We want the strain along [0001] under uniaxial stress at which CoPd (R-3m) has a density of 10.773 g/cm³. A deviation of up to 0.009 g/cm³ is acceptable. The calculations use PBEsol in Quantum ESPRESSO. Only the settings -1, 0, +1 and +2 % are open to us.

At 0 %, the first run yields 10.719 g/cm³.

So far the value is too low. We know that stretching a crystal usually lowers its density. The search therefore moves to -1 %. The result is 10.775 g/cm³.

The result is close enough to 10.773 g/cm³. The search is complete after two runs.

An interpolation between runs places exactly 10.773 g/cm³ at about -0.96 %.